The volume per atom of WMoO6 (Imma) should come to 14.134 Å³, within 0.008 Å³. The question is which strain along [010] under uniaxial stress achieves this, and r2SCAN calculations in VASP 6.6.1 settle it. The calculations could be run only at 0, +0.5, +1 and +1.5 %.

At +1.5 %, the first calculation yields 14.198 Å³. The value stands too high at this point. Because stretching a crystal usually gives it more volume, the right move is clear. The search goes to +1 %. There it finds 14.157 Å³. The last two runs define a straight line. It hits the target at roughly +0.72 %. At +0.5 %, the nearest setting, the value is 14.118 Å³. The search stops here with no setting that fits. Neighbouring settings +0.5 % and +1 % give results on either side of 14.134 Å³. Neither is within the tolerance. Setting +0.5 % comes closest, with 14.118 Å³. Linear interpolation puts the target at around +0.71 %.